The ionisation energy was to come to 4.8 eV, within 0.1 eV, for one of 9 films that contain silicon. The candidates were calculated singly with r2SCAN in the unnamed code. The table below lists the band gap of each candidate, taken from earlier calculations.

| candidate | crystal structure | film | band gap (eV) |
|---|---|---|---|
| SiGe3Sn2(11-20) | P3m1 | 6.3 Å, H-capped | 1.462 |
| Zn2SiO4(010) | Pbam | 4.7 Å | 2.172 |
| SiGeN2O(100) | P2_1 | 9.5 Å | 3.489 |
| Si3As3N(0001) | P6_3/m | 3.8 Å | 2.431 |
| SiGeO4(100) | Cmmm | 15.3 Å | 3.662 |
| ThSiO4(110) | I4_1/amd | 12.6 Å | 4.792 |
| Sr3SiO(001) | Pnma | 10.6 Å | 0.293 |
| Si3Ge2SnC2(11-20) | P3m1 | 3.6 Å | 1.163 |
| Al4SiC2(11-20) | – | 7 Å, Si at the surface | 0.490 |

Previous results for films that contain silicon indicated that the ionisation energy mostly rose with the band gap, those with a larger band gap having a higher ionisation energy. The search followed this.

The search began with ThSiO4(110), which gave 7.3 eV.

Since the value exceeded the target, Si3As3N(0001), with its smaller band gap of 2.431 eV, was taken next, giving 6.0 eV.

This was too high, so a crystal with a smaller band gap came next: SiGe3Sn2(11-20), whose band gap was 1.462 eV. It gave 4.8 eV.

That result was within the tolerance, and the search among the crystals ended with this one.